This search seeks the biaxial strain in the (10-10) plane for which Ta2NbN3 (P-6) has a mean nearest-neighbour distance of 2.0912 Å, with a tolerance of 0.0007 Å. Each run is a SevenNet-l3i5 calculation performed in SevenNet. Calculations are available only at the following settings: -2.25, -1.5, -0.75 and 0 %.

The initial setting is 0 %. This gives 2.0932 Å. So far the value is too high. It is known that stretching a crystal usually moves its atoms apart. The search therefore moves to −1.5 %, and the result is 2.0867 Å.

A linear estimate from the two latest runs gives approximately −0.46 %. The nearest available setting is −0.75 %, where the result is 2.0899 Å. The settings −0.75 % and 0 % are neighbours, and the target of 2.0912 Å lies between their results, but neither result is within the tolerance. The closer of the two is −0.75 %, with 2.0899 Å. A linear interpolation between them reaches the target at about −0.45 %.